The question addressed here is which of 12 crystals of space group I-4m2 has a minimum direct gap of 2.320 eV, within 0.090 eV. The minimum direct gap is calculated with PBE in CP2K 2026.2, one candidate at a time.

Values of the formation energy, known from earlier calculations, are tabulated below for all candidates.

| candidate | formation energy (eV/atom) |
|---|---|
| ZrSi2SnO8 | -2.5001 |
| Al3Sb2P | -0.2847 |
| Al2GaN3 | -1.1186 |
| NbAlO4 | -2.7073 |
| Y2AlGa2N5 | -0.9165 |
| ScGeSbS4 | -0.7376 |
| YScAl2Ga4N8 | -0.8907 |
| Si6GeC7 | -0.1695 |
| TaSi2AsO8 | -2.2257 |
| MgScS2I | -1.3539 |
| LaTaSi2O8 | -2.7695 |
| AlGa2AsP2 | -0.4825 |

The choice is guided by earlier results for crystals of space group I-4m2, in which those with a higher formation energy mostly have a smaller minimum direct gap.

The first crystal calculated is AlGa2AsP2, with the result 1.216 eV.

As the value falls short of the target, the next candidate is chosen with a lower formation energy. This is MgScS2I (-1.3539 eV/atom), which yields 1.998 eV.

With the value too low, TaSi2AsO8 is chosen next for its lower formation energy of -2.2257 eV/atom. Its result is 2.298 eV.

This identifies the crystal sought, after three runs.